Tuning the surface energy of Al2AsP (R-3m) through the thickness of a film with (11-20) faces

For Al2AsP (R-3m), the thickness of a film with (11-20) faces is varied until the surface energy reaches 0.677 J/m² within 0.006 J/m², with each run calculated by MACE-MPA-0 in MACE. The choice is limited to 5.5, 9.1, 12.7 and 16.4 Å, because runs were possible only at these settings.

A first run at 5.5 Å results in 0.790 J/m². With the first run at the limit of the range and its value too high, only the settings on the far side were left to try. 12.7 Å came next and gave 0.697 J/m². Going in the same direction, the next run is at 16.4 Å, since the last step was not large enough. The result is 0.679 J/m². This meets the target within the tolerance, which ended the search.